At which strain along [001] under uniaxial stress does CaF2 (fluorite) have a volume per atom of 13.839 Å³? A deviation of up to 0.006 Å³ is accepted. The search uses PBE+D3 calculations run in CP2K 2026.2. Runs are possible only at the following settings: 0, +0.5, +1 and +1.5 %.

At 0 %, the first run gives 13.795 Å³. The last result was too low. It follows from physics that stretching a crystal usually gives it more volume. The search accordingly proceeds to +0.5 %. The run gives 13.835 Å³. This lies within the tolerance. The search ends after two runs.